Finding a target minimum direct gap among crystals that contain sulfur

Which of 10 crystals that contain sulfur has a minimum direct gap of 1.684 eV, within 0.100 eV? The minimum direct gap is calculated with HSE06@PBE in GPAW 26.7.0, one candidate at a time. All structures were first relaxed with r2SCAN. Only then were the listed properties calculated, with a different method. For all candidates the mean atomic mass is known beforehand. The table below gives it.

| candidate | structure | mean atomic mass (u) |
|---|---|---|
| LiHS | Ama2 | 13.3 |
| Zn3SeS2 | R3 | 56.5 |
| Ga2HgS4 | Ama2 | 66.9 |
| Zn2PHS5 | P-1 | 35.9 |
| TlS | I4/mcm | 118.2 |
| Zn2HgS3 | P3m1 | 71.3 |
| Na4Ag4Te2SeS | I4mm | 74.1 |
| Zr3HfS8 | P-43m | 59.1 |
| Mg5PbSe3S3 | Cm | 55.2 |
| BaNa2S2 | P-3m1 | 49.5 |

To choose among the candidates, we use what earlier results for crystals that contain sulfur show: a higher mean atomic mass mostly comes with a smaller minimum direct gap.

We begin with TlS. Its minimum direct gap comes out as 1.500 eV. That is too low, so the next candidate has a lower mean atomic mass: Zn2HgS3, with 71.3 u. It gives 1.309 eV. With Zn2HgS3 the value moved away from the target. The mean atomic mass is a useful guide but not a complete one, so we continue. Since the result lies below the target, we turn to a crystal with a lower mean atomic mass. This is Ga2HgS4, at 66.9 u, and it gives 1.614 eV. The search ends with this crystal, after three runs.